Dependence of the density of NiSi (Pnma) on strain along [001] under uniaxial stress

Calculations with PBE, performed in VASP 6.6.1, were used to establish at which strain along [001] under uniaxial stress the density of NiSi (Pnma) came to 5.874 g/cm³ within a tolerance of 0.004 g/cm³. Only the settings -2, -1, 0, +1 and +2 % were accessible to the calculations.

The first run, at 0 %, gave 5.899 g/cm³. The current value was too high, and because stretching a crystal usually lowers its density, the search turned to the side this implied. At +1 % the result was 5.876 g/cm³. The value was within the tolerance, so the search concluded after two runs.